We ask at which strain along the line at right angles to a shortest lattice vector under uniaxial stress the ionisation energy of MgI2 (single layer) reaches 6.387 eV, within 0.001 eV, and answer with PBEsol calculations in ABINIT 10.8.3. Runs are available at -1.6, -0.8, 0, +0.8 and +1.6 % and at no other setting.

At 0 %, the first calculation yields 6.383 eV. The result is too low. One point does not fix the direction, so we test −0.8 %, which yields 6.335 eV. The value moves away from the target, so the next run lies on the other side, at +1.6 %, and yields 6.390 eV. Since the results at 0 % and +1.6 % bracket the target, the next run uses +0.8 %, which lies between them, and yields 6.386 eV. This falls inside the tolerance, and no further run is needed.